The question here is which of the 15 crystals of space group Cmmm that contain oxygen comes to a maximum zone-centre phonon frequency without LO shift of 533 cm⁻¹, to within 20 cm⁻¹. Calculations are done one candidate at a time, with MACE-MPA-0 in MACE 0.3.16.

Earlier calculations give the following values of bulk modulus for the candidates:

| candidate | bulk modulus (GPa) |
|---|---|
| TiTeO4 | 166.52 |
| ErNbO4 | 164.36 |
| NaSrSn2O6 | 104.93 |
| Ir3O8 | 242.53 |
| ErWO4 | 175.68 |
| Bi4TeSeO4 | 86.03 |
| SiGeO4 | 245.84 |
| HfGeO4 | 194.72 |
| Zr2Sn3O10 | 179.83 |
| LuNbO4 | 171.60 |
| MgNb2O6 | 154.08 |
| Na7InO4 | 38.02 |
| ZrSiO4 | 226.77 |
| VGeO4 | 196.75 |
| IrRu3O8 | 241.42 |

Earlier work on crystals of space group Cmmm that contain oxygen suggests that their bulk moduli and maximum zone-centre phonon frequencies without LO shift mostly rise together, a higher bulk modulus going with a higher maximum zone-centre phonon frequency without LO shift. That guided the selection here.

The search begins with Bi4TeSeO4, whose maximum zone-centre phonon frequency without LO shift comes out at 455 cm⁻¹. To bring the value up, a candidate with a higher bulk modulus is needed. MgNb2O6, whose bulk modulus is 154.08 GPa, gives 830 cm⁻¹. Taking the last two results as points on a straight line places the target at a bulk modulus near 100.18 GPa. With 104.93 GPa, NaSrSn2O6 is the nearest remaining candidate. It gives 615 cm⁻¹. The search ended without a match. On the results gathered and the rule that guided the search, the wanted crystal should have a bulk modulus between 86.03 GPa and 104.93 GPa, but none of the untried candidates falls in that range. The closest result was that of Bi4TeSeO4, at 455 cm⁻¹.